## How the share of La replaced by Bi sets the band gap of LaInO3 (Pnma)

At which share of La replaced by Bi does the band gap of LaInO3 (Pnma) reach 3.6 eV, within 0.1 eV? We answer this with HSE06@PBE calculations in GPAW 26.7.0. All calculations start from structures that had already been relaxed with r2SCAN. The choice is restricted to the settings 0, 25, 50, 75 and 100 %, since runs are possible at these values only.

The search begins at 25 %, with a result of 4.1 eV.

The value is above the target. One run alone cannot tell us the direction, so we try 50 % next and obtain 4.0 eV.

We are heading in the right direction but are not there yet. A run at 100 %, further along, gives 3.6 eV.

With the result inside the tolerance around the target of 3.6 eV, the search is complete.